## Finding the right biaxial strain in the (0001) plane for a chosen band gap in WMoTe3Se (P3m1)

At which biaxial strain in the (0001) plane does the band gap of WMoTe3Se (P3m1) reach 0.543 eV, to within 0.004 eV? Calculations with LDA in PySCF can answer that. Structural relaxation was done beforehand, with rev-vdW-DF2. Runs are possible at -2.25, -1.5, -0.75 and 0 %, and at no other settings.

At 0 %, the starting point, the result is 0.570 eV.

With the first run at a limit of the range and its value too high, the remaining candidates all lie on one side. Trying -1.5 % next gives 0.515 eV.

The last two points, joined by a straight line, suggest about -0.74 %. Taking the nearest setting, -0.75 %, the result is 0.543 eV.

That meets the target: at -0.75 %, the value is 0.543 eV, after three runs in all.

The table below lists every run described above, in the order in which it was made.

<table>
<tr><th>strain (%)</th><th>band gap (eV)</th></tr>
<tr><td>0</td><td>0.570</td></tr>
<tr><td>-1.5</td><td>0.515</td></tr>
<tr><td>-0.75</td><td>0.543</td></tr>
</table>